To determine the strain along [100] under uniaxial stress that gives Al5InSb6 (C222) a mean nearest-neighbour distance of 2.694 Å (within 0.001 Å), I performed calculations with PBEsol in VASP 6.6.1. Calculations are available only at the following settings: 0, +1.2, +2.4 and +3.6 %.

A first calculation at 0 % yields 2.682 Å.

It is known that stretching a crystal usually moves its atoms apart. With the current value too low, this points me towards +2.4 %, where the result is 2.690 Å.

Drawing a straight line through the two most recent points, I expect the target at about +3.6 %. The nearest setting I can use is +3.6 %, giving 2.694 Å.

The result falls within the tolerance, and three runs were enough to reach it.